### Screening crystals that contain niobium by density of states near the Fermi level

Among 10 crystals that contain niobium, we want one with a density of states near the Fermi level of 0.202 states/eV per atom, give or take 0.030 states/eV per atom. The calculations use r2SCAN in VASP and treat one candidate per run. All structures were first relaxed with r2SCAN+D3(BJ) and then used as they were. We already have the mean atomic mass for all candidates, as listed here.

| candidate | structure | mean atomic mass (u) |
|---|---|---|
| Nb2WS6 | P-6m2 | 62.4 |
| Nb2PdS6 | C2/m | 53.8 |
| Nb2CS2 | R-3m | 52.4 |
| NbSbS4 | Cm | 57.2 |
| NbBrN | Pmn2_1 | 62.3 |
| NbPtTe4 | P2/m | 133.1 |
| Nb2TeSe2S | P3m1 | 83.9 |
| NbSn2SeS5 | P3m1 | 63.3 |
| NbSe2 | P6_3/mmc | 83.6 |
| NbAsS4 | Cm | 49.3 |

Among crystals that contain niobium, a higher mean atomic mass has mostly gone with a higher density of states near the Fermi level in earlier results, and the search uses this to choose the next candidate.

1. We start with Nb2PdS6, which gives 0.138 states/eV per atom.
2. Too low, so we choose a higher mean atomic mass. The next candidate is NbBrN (62.3 u), which gives 0.420 states/eV per atom.
3. Fitting a straight line to the last two results places the target at a mean atomic mass of about 55.7 u. NbSbS4, at 57.2 u, is the closest of those left, and its result is 0.184 states/eV per atom.

This is the crystal the search was looking for.